**Which of the crystals that contain aluminium has the wanted volume per atom?**

The task is to pick from 12 crystals that contain aluminium the one whose volume per atom comes within 0.500 Å³ of 15.701 Å³. Calculations with PBEsol in GPAW 26.7.0 are run for one candidate at a time.

The table below gives the mean atomic mass of each candidate, which is known in advance.

```
candidate	mean atomic mass (u)
TiAl2Ru (Heusler)	50.73
Al2Ga2BiSb3 (Pmm2)	95.96
Al5Cu (Amm2)	33.08
Al3Ni2Pt (Cmmm)	65.57
Al4SiPb (R3m)	57.20
CrAl2FeGe2 (P-4m2)	51.18
TaAl (CsCl type)	103.97
AlCu4 (R-3m)	56.23
Zr2Al (I4/mcm)	69.81
Ga3AlAs4 (Pmm2)	66.98
Al2GaIn2As5 (C2)	72.79
AlInS3 (R3c)	47.60
```

Earlier results give a useful hint here. For crystals that contain aluminium, a higher mean atomic mass mostly goes together with a larger volume per atom, so we can use the mean atomic mass of each candidate to guide the choice.

First we calculate TaAl and obtain a volume per atom of 16.370 Å³.

We are above the target and therefore move to a lower mean atomic mass. For Al2Ga2BiSb3, at 95.96 u, we find 29.526 Å³.

The step to Al2Ga2BiSb3 went against the rule of thumb and away from the target. The mean atomic mass alone does not settle the matter, so we go on. Since the result is too high, we choose AlInS3, whose mean atomic mass of 47.60 u is lower. The calculation gives 19.247 Å³.

This is too high, so we turn to a crystal with a lower mean atomic mass: Al5Cu, whose mean atomic mass is 33.08 u. It gives 15.355 Å³.

This crystal is therefore the one we were looking for.